I looked for the biaxial strain in its plane at which Mg2H2O3 (single layer) has a maximum zone-centre phonon frequency without LO shift of 3835.6 cm⁻¹, within 1.0 cm⁻¹. The runs used PBEsol in VASP 6.6.1. Keep in mind that the settings are limited to 0, +0.75, +1.5 and +3 %.

I began with a run at 0 %. It came out at 3842.0 cm⁻¹.
The first run used a setting at one end of the range, and its value was too high. So only settings on one side are left. Next I tried +0.75 %. It gives 3835.7 cm⁻¹.
This lies within the tolerance of the target. The search took two runs.